We look for a crystal among 12 crystals that contain rubidium whose band gap is 0.835 eV, within 0.200 eV. The band gap is calculated with HSEsol, using VASP, for one candidate after the other. For the structure relaxation, PBEsol was used, which is not the method behind the values shown here.

The following table shows the known mean atomic mass of each candidate.

| candidate | structure | mean atomic mass (u) |
|---|---|---|
| Rb4I3Br | Pm-3m | 100 |
| RbHfAgTe3 | P2_1/m | 126 |
| Rb4IBr3 | Pm-3m | 89 |
| RbLiO | Pnma | 36 |
| Rb2MnF6 | Fm-3m | 38 |
| RbAuTe2 | P6_3/mmc | 134 |
| RbBiTe2 | P6_3/mmc | 137 |
| RbMnF3 | cubic perovskite | 39 |
| RbAuI3 | C2/m | 133 |
| RbYTe2 | P6_3/mmc | 107 |
| RbF | rock salt | 52 |
| RbMgH3 | cubic perovskite | 23 |

We can narrow the search with a trend seen in earlier results for crystals that contain rubidium: those with a higher mean atomic mass mostly have a smaller band gap.

A first calculation for Rb2MnF6 gives 5.570 eV. That is too high. Moving to a higher mean atomic mass, we take RbHfAgTe3, whose mean atomic mass is 126 u. Its result is 0.719 eV. Since this is close enough to 0.835 eV, we have found the crystal and stop here after two runs.